The elastic constant C44 across crystals that contain barium and how to locate a target value

We have 12 crystals that contain barium and want one with an elastic constant C44 of 104.5 GPa, give or take 3.0 GPa. The elastic constant C44 is calculated with PBEsol, using Quantum ESPRESSO, for one crystal at a time.

The table below lists the volume per atom of each candidate, taken from earlier calculations.

| candidate | structure | volume per atom (Å³) |
|---|---|---|
| BaTaNO2 | P4mm | 13.88 |
| BaTiO3 | R3m | 12.80 |
| BaYSe2F | P4/mmm | 26.39 |
| BaO2 | I4/mmm | 16.29 |
| BaFe2P2 | I4/mmm | 17.23 |
| Ba2ZrSnO6 | P4/mmm | 14.36 |
| Ba2ZnN2 | I4/mmm | 21.91 |
| BaAgSF | P4/nmm | 20.33 |
| BaPd5 | P6/mmm | 18.82 |
| Ba3PbO | Pm-3m | 32.04 |
| BaFeO3 | cubic perovskite | 11.78 |
| Ba2ZrO4 | I4/mmm | 16.67 |

For crystals that contain barium, earlier results give a useful rule: the volume per atom and the elastic constant C44 mostly move in opposite directions, so a larger volume per atom points to a lower elastic constant C44. We let this guide the search. For BaPd5, our first candidate, the calculation gives 59.7 GPa. We fell short, so next comes BaFeO3, whose volume per atom of 11.78 Å³ is smaller. Its result is 124.5 GPa. A straight line through the last two results puts the target at a volume per atom of about 13.95 Å³. Of the candidates left, BaTaNO2 comes nearest, with 13.88 Å³, and it gives 105.4 GPa. This crystal is the one we were looking for, since its result lies within the tolerance of the target.